Finding the biaxial strain in the (0001) plane that gives a target in-plane stress for ZrHfTi2Nb2N6 (P3m1)

The aim is the biaxial strain in the (0001) plane at which ZrHfTi2Nb2N6 (P3m1) has an in-plane stress of −5.9 GPa (tolerance 1.0 GPa). Runs were done with PBEsol in VASP. The setting can only take the values -2.4, -1.2, +1.2 and +2.4 %.

Starting at −2.4 % gives −12.4 GPa. Current result: too low. More stretching needs more tensile stress, so the correction points one way, and +1.2 % is the next run. It gives 5.3 GPa. Fitting a line through the last two results puts the target near −1.1 %. I ran the nearest setting, −1.2 %: −6.2 GPa. That is within the tolerance of the target, so the search stops here after three runs.